To find which of 9 films with (11-20) faces reaches a surface energy of 1.4 J/m² within 0.1 J/m², the candidates are calculated one after another with UPET at the PET-OMAD-S level. As a starting point, the mean nearest-neighbour distance of every candidate is available from earlier calculations, and these values are given in the following table.

<table>
<tr><th>candidate</th><th>crystal structure</th><th>film</th><th>mean nearest-neighbour distance (Å)</th></tr>
<tr><td>VTlC2(11-20)</td><td>R3m</td><td>5.2 Å</td><td>1.9150</td></tr>
<tr><td>Zn3CdHgS5(11-20)</td><td>R3m</td><td>3.9 Å</td><td>2.3001</td></tr>
<tr><td>Si3SnC4(11-20)</td><td>P3m1</td><td>6.4 Å</td><td>1.8480</td></tr>
<tr><td>Ga3SbP2(11-20)</td><td>P3m1</td><td>6.0 Å</td><td>2.3892</td></tr>
<tr><td>VGaC2(11-20)</td><td>P6_3mc</td><td>6.6 Å</td><td>1.8728</td></tr>
<tr><td>BaTl2(11-20)</td><td>P6_3/mmc</td><td>7.9 Å</td><td>3.2773</td></tr>
<tr><td>HfNiSi4(11-20)</td><td>R-3m</td><td>7.3 Å</td><td>2.3427</td></tr>
<tr><td>ZnCuSe2(11-20)</td><td>R3m</td><td>7.8 Å</td><td>2.3299</td></tr>
<tr><td>CuAgBr2(11-20)</td><td>R3m</td><td>4.1 Å</td><td>2.3986</td></tr>
</table>

For films with (11-20) faces, earlier results show that the mean nearest-neighbour distance and the surface energy mostly move in opposite directions, with a larger mean nearest-neighbour distance usually coinciding with a lower surface energy, and the search made use of this.

Beginning with BaTl2(11-20), one obtains a surface energy of 0.5 J/m². As the result falls short of the target, the search turns to a crystal with a smaller mean nearest-neighbour distance, namely CuAgBr2(11-20) (2.3986 Å), and obtains 0.1 J/m². That CuAgBr2(11-20) moves the result away from the target shows the limits of the rule of thumb, since the mean nearest-neighbour distance is not all that counts. Because the last value is too low, Si3SnC4(11-20) is chosen next for its smaller mean nearest-neighbour distance of 1.8480 Å, yielding 2.1 J/m². A straight line through the last two points indicates a mean nearest-neighbour distance of about 2.0407 Å, and VTlC2(11-20), whose mean nearest-neighbour distance of 1.9150 Å is the nearest among the rest, returns 1.4 J/m². As this result meets the target within the tolerance, this crystal is the one being looked for, and the search was complete after four runs.